In this example we ask at which share of Ga replaced by Al the mean nearest-neighbour distance of Ga6SbAs3P2 (Cm) reaches 2.4251 Å, within 0.0006 Å. We answer the question with calculations using PET-MAD-S 1.6 in UPET. In the present case, a calculation can be run at 0, 33.3, 50, 83.3 and 100 % only.

Our starting point is 33.3 %, which gives 2.4234 Å.

Because the value is too low and one run gives no sense of direction, we make a second run, at 50 %. This gives 2.4249 Å. This lies within the tolerance, and we stop the search at this point.